Calculations with r2SCAN in VASP 6.6.1 are used to locate the biaxial strain in the (10-10) plane at which LuCuSn (P6_3mc) has a strain normal to the plane of -0.5 %, within 0.1 %. Calculations are available only at -1.6, -0.8, +0.8 and +1.6 %.

A first calculation at -0.8 % yields 0.5 %.

So far the value is too high. It is known that a crystal that is stretched in a plane usually gets thinner across it. The next run accordingly used +0.8 % and obtained -0.5 %. With this result inside the tolerance, the search is complete.